### Locating a required ionisation energy among sheets that contain chlorine

From a set of 13 sheets that contain chlorine, a crystal with an ionisation energy of 7.945 eV, within 0.030 eV, is to be found. For this, PBE calculations in GPAW 26.7.0 are carried out on one candidate after another.

The band gap of each candidate is known from earlier calculations and is listed below.

```
candidate,band gap (eV)
ZnSiCl6,3.80
GaCl3,3.83
Zn2CdHgCl8,2.81
PbBrCl,2.86
MgBeCl4,5.87
PbCl2,3.04
CdSnCl6,2.99
Hg2Br3Cl,2.94
AlCl3,5.49
ScCl3,3.91
CaCdCl4,4.06
Zn3SiGe2Cl18,2.39
CdGeCl6,2.54
```

The choice of the next candidate is guided by earlier results for sheets that contain chlorine, in which a larger band gap is mostly accompanied by a higher ionisation energy.

The search starts with ZnSiCl6, for which the calculation gives 7.341 eV. As the value is too low, a candidate with a larger band gap is selected, namely AlCl3, with 5.49 eV. Its result is 7.958 eV. The crystal thus meets the target of 7.945 eV, and the search concludes.